I searched for the strain along [001] under uniaxial stress at which the calculated band gap of Y3AlGaIn3N8 (Cm) equals 1.15 eV within 0.01 eV. All runs used LDA in VASP. Only a fixed set of settings could be run, namely -1.2, 0, +1.2 and +2.4 %.

I began at 0 %, which gave 1.19 eV. The value was too high. Since one run alone does not indicate the direction, a second run followed at -1.2 %, giving 1.21 eV. A linear estimate from the last two results puts the target near +2.4 %. I used the closest available setting, +2.4 %, which gave 1.11 eV. The last two runs, joined by a straight line, point to about +1.0 %. I therefore calculated at +1.2 % and obtained 1.15 eV. This is within the tolerance, so the search ended there after four runs.